### Finding a crystal with the wanted band gap among crystals of three elements

We search 14 crystals of three elements for one with a band gap of 3.00 eV, within 0.20 eV, and calculate each candidate in turn with HSE06@PBE in GPAW 26.7.0. We take the structures from an earlier relaxation with PBEsol. The known mean atomic mass of every candidate appears in the following table.

| candidate | mean atomic mass (u) |
|---|---|
| InBN2 (R3m) | 38 |
| SnSiO4 (I4_1md) | 35 |
| In6AsP5 (C222) | 77 |
| Li4ICl3 (Pm-3m) | 33 |
| AlIn2N3 (Cm) | 50 |
| SnSeS (Imma) | 77 |
| ZnPbTe2 (R3m) | 132 |
| Zr4HfO10 (I4/m) | 47 |
| MgZn3O4 (Cc) | 36 |
| AlGa3P4 (Cm) | 45 |
| MgSiO3 (R-3) | 20 |
| PbIF (P4/nmm) | 118 |
| Zn3Te2Se (C222) | 88 |
| HfSn2O6 (P-3m1) | 57 |

Earlier results for crystals of three elements suggest a rule of thumb. If the mean atomic mass is higher, the band gap is mostly smaller, and this steers the search.

We begin with MgSiO3 and obtain a band gap of 8.00 eV. The result is too high. Next comes In6AsP5, whose mean atomic mass is higher at 77 u, and it yields 1.16 eV. Fitting a straight line to the last two results gives about 62 u for the mean atomic mass. The closest candidate left is HfSn2O6 (57 u), which yields 2.93 eV. This crystal meets the target of 3.00 eV, so the search ends after three runs.